**Finding the strain along [001] under uniaxial stress at which HfPtS4 (P2/m) reaches a target density**

For HfPtS4 (P2/m), the aim is to find the strain along [001] under uniaxial stress at which the density comes to 7.14 g/cm³, within 0.01 g/cm³, using PBE+D3(BJ) calculations in VASP. Within this work, runs are possible at -4.5, -3, -1.5 and 0 % and at no other settings.

Starting at 0 %, the calculation gives 7.03 g/cm³. It is known that stretching a crystal usually lowers its density. With the present value too low, the next run therefore uses -1.5 %, which yields 7.09 g/cm³. A straight line through the last two runs reaches the target at about -2.8 %. The nearest available setting is -3 %, and it gives 7.16 g/cm³. Neither of the adjacent settings -3 % and -1.5 % meets the tolerance, although the target of 7.14 g/cm³ lies between their results. The closest result belongs to -3 %, with 7.16 g/cm³. A linear estimate between the two puts the crossing at roughly -2.6 %.